### Screening of crystals that contain arsenic for a given minimum direct gap

Calculations with r2SCAN+rVV10 in VASP were used to find which of 13 crystals that contain arsenic has a minimum direct gap of 1.41 eV, within 0.20 eV. We calculated one candidate at a time. The geometries come from an earlier relaxation with PBEsol.

The table below gives the known mean atomic mass for each candidate.

```json
[
  {"candidate": "Al2AsPO8", "structure": "I-4", "mean atomic mass (u)": 23.99},
  {"candidate": "In2AsP", "structure": "P-4m2", "mean atomic mass (u)": 83.88},
  {"candidate": "CoAs2", "structure": "P2_1/c", "mean atomic mass (u)": 69.59},
  {"candidate": "Al5SbAs4", "structure": "I-4m2", "mean atomic mass (u)": 55.64},
  {"candidate": "ScAsO4", "structure": "I4_1/amd", "mean atomic mass (u)": 30.65},
  {"candidate": "Ga4SbAs2P", "structure": "Pmm2", "mean atomic mass (u)": 72.68},
  {"candidate": "AlIn3As4", "structure": "R3m", "mean atomic mass (u)": 83.89},
  {"candidate": "AlGa4As5", "structure": "I-4", "mean atomic mass (u)": 68.05},
  {"candidate": "AlIn4Sb3As2", "structure": "Cm", "mean atomic mass (u)": 100.14},
  {"candidate": "B3AsN2", "structure": "I-4m2", "mean atomic mass (u)": 22.56},
  {"candidate": "SrZnAsF", "structure": "P4/nmm", "mean atomic mass (u)": 61.73},
  {"candidate": "AlBAs2", "structure": "R3m", "mean atomic mass (u)": 46.91},
  {"candidate": "Ca3In2As4", "structure": "Pnnm", "mean atomic mass (u)": 72.17}
]
```

Among crystals that contain arsenic, a higher mean atomic mass mostly goes with a smaller minimum direct gap, according to earlier results. We use this to guide the search.

We started with ScAsO4, which gave 4.32 eV. The last result exceeded the target. We therefore moved to a higher mean atomic mass and calculated Ga4SbAs2P (72.68 u), obtaining 0.70 eV. A linear estimate from the last two results places the target near a mean atomic mass of 64.44 u. The closest remaining candidate is SrZnAsF (61.73 u), which gave 1.07 eV. A straight line through the last two results puts the target at a mean atomic mass of about 51.67 u. Of the remaining candidates, Al5SbAs4 comes nearest, at 55.64 u, and it gave 1.48 eV. After four runs, Al5SbAs4 gave 1.48 eV, which meets the target of 1.41 eV.